Of 14 crystals that contain erbium, one with a volume per atom of 12.78 Å³, within 0.80 Å³, is sought. Each candidate is calculated in turn with PBE in VASP. Candidates and their known mean atomic mass:

| candidate | mean atomic mass (u) |
|---|---|
| Er2Ga5Ni3 (Ibam) | 85.9 |
| Ca3Er2Ni17Ge8 (Amm2) | 67.8 |
| ErIn2Co9 (P6_3/mmc) | 77.3 |
| Er4Ni7Ge6 (Im-3m) | 89.2 |
| PrErCo2Si4 (Immm) | 67.3 |
| ErCrB4 (Pbam) | 43.7 |
| ErBi (rock salt) | 188.1 |
| ErCr4Ga8 (I4/mmm) | 71.8 |
| ErTlTeSe (R3m) | 144.6 |
| Er3Co5Ni6B4 (P6/mmm) | 66.2 |
| ErMg2Mn6Ni3 (P-1) | 60.1 |
| ErCrPb (P-62m) | 142.2 |
| Er2MnGa10 (I4/mmm) | 83.6 |
| ErGa2NiAu (P4/nmm) | 112.5 |

For crystals that contain erbium, earlier results indicate that mean atomic mass and volume per atom mostly rise together: a higher mean atomic mass usually means a larger volume per atom. The next candidate is picked on this basis.

First, Er2MnGa10. Result: 19.16 Å³. Too high, so a crystal with a lower mean atomic mass is next: ErMg2Mn6Ni3, with mean atomic mass 60.1 u. It gives 14.54 Å³. The last two results, joined by a straight line, place the target near a mean atomic mass of 51.1 u. ErCrB4, with 43.7 u, comes nearest and gives 9.60 Å³. The search stops here with no crystal found for the target of 12.78 Å³. By the rule of the search and the results so far, the mean atomic mass must lie between 43.7 u and 60.1 u, but every untried candidate lies outside this range. The closest result was that of ErMg2Mn6Ni3, 14.54 Å³. Total: three runs.